Si4GeSn3 (P3m1): finding the biaxial strain in the (0001) plane that gives the wanted strain normal to the plane

Here we look for a biaxial strain in the (0001) plane that brings the strain normal to the plane of Si4GeSn3 (P3m1) to −0.37 %. The tolerance is 0.08 %. The runs use PET-MAD-S 1.6 in UPET. Only a fixed set of settings can be run: -1.6, -0.8, +0.8 and +1.6 %.

At +1.6 %, the first run gives −0.78 %.

The last value was too low. Since a crystal that is stretched in a plane usually gets thinner across it, the right move is toward +0.8 %. The result there is −0.40 %. The search ends here, after two runs, since this result meets the target within the tolerance.